Finding the strain along [001] under uniaxial stress that gives CaTiO3 (Pnma) the wanted transverse strain

Here's the question: at which strain along [001] under uniaxial stress does the transverse strain of CaTiO3 (Pnma) reach -0.14 %, to within 0.03 %? We answer it with PET-MAD-S 1.6 calculations in UPET. Before guessing, remember that the setting can only be -1, -0.5, +0.5 and +1 %, because those are the runs we are able to do.

We start at -0.5 % and get 0.13 %. We are too high at this point. The physics helps here: a crystal that is stretched in one direction usually shrinks across it. So we move to +1 %, and that gives -0.28 %. From a linear estimate based on the last two runs, the target should be near +0.49 %, so the next run is at +0.5 %, the nearest available, giving -0.14 %. Here the result is inside the tolerance, and the search is done after three runs.